The aim here is to find the biaxial strain in the (0001) plane that gives Si3Ge (P3m1) a mean nearest-neighbour distance of 2.3379 Å, within 0.0030 Å. All runs use PBEsol, in GPAW 26.7.0. Values can be obtained at -2.4, -1.2, 0, +1.2 and +2.4 %, but not in between.

Starting at +1.2 %, the value is 2.3825 Å. The next run uses −1.2 % and gives 2.3555 Å. This choice follows from the last result, which was too high, and from the fact that stretching a crystal usually moves its atoms apart. By a linear estimate from the last two runs, the target lies at about −2.8 %. The next run is at −2.4 %, the closest setting. It gives 2.3389 Å. The result is close enough to the target. The search took three runs.